The task is to pick out, from 10 crystals that contain titanium, one that has an elastic constant C11 of 352 GPa within 7 GPa. We calculate the elastic constant C11 for a single candidate at a time with CHGNet 0.3.0, run in the chgnet package.

The table below lists the volume per atom of all candidates, taken from calculations done earlier.

| candidate | structure | volume per atom (Å³) |
|---|---|---|
| La2TiFeO6 | P4/mmm | 12.408 |
| TiZn4SiO8 | F-43m | 10.646 |
| TiN | rock salt | 9.580 |
| TiTaO4 | I-4m2 | 12.530 |
| Ca2TiGeO6 | P4/mmm | 11.339 |
| Sr2TiCoO6 | P4/mmm | 11.849 |
| SrTiAl2O6 | P4/mmm | 10.108 |
| TiVO4 | I-4m2 | 11.649 |
| Hf2TiNbO8 | P-42m | 10.918 |
| NaTiAgWO6 | R3 | 11.901 |

Earlier work on crystals that contain titanium shows a trend that helps here, since a larger volume per atom tends to come with a lower elastic constant C11. Following this trend, we can pick the next candidate more sensibly.

1. A first calculation for La2TiFeO6 gives 240 GPa.
2. Since the result is too low, the next candidate should have a smaller volume per atom. Hf2TiNbO8, at 10.918 Å³, gives 288 GPa.
3. The result is too low. Following our rule, we turn to SrTiAl2O6, which has a smaller volume per atom of 10.108 Å³, and obtain 351 GPa.

This crystal therefore meets the target of 352 GPa within the tolerance, and the search stops after three runs.